Biaxial strain in the (0001) plane as a means of setting the in-plane stress of Ti3SiC2 (P6_3/mmc)

The question taken up next concerns Ti3SiC2 (P6_3/mmc): which biaxial strain in the (0001) plane gives it an in-plane stress of -3.155 GPa, to within 0.700 GPa? It is settled by calculations with CHGNet 0.3.0 in the chgnet package. Calculations are available at -3, -1.5, +1.5 and +3 % and at no other settings.

We begin at +3 %, where the calculation yields 6.843 GPa. The value so far is too high. Since more stretching needs more tensile stress, the next setting is +1.5 %, which gives 3.485 GPa.

According to a straight line through the two most recent results, the target lies at about -1.5 %. Since the nearest setting available is -1.5 %, the next run is made there and gives -3.452 GPa. Since this falls within the tolerance, the search is complete.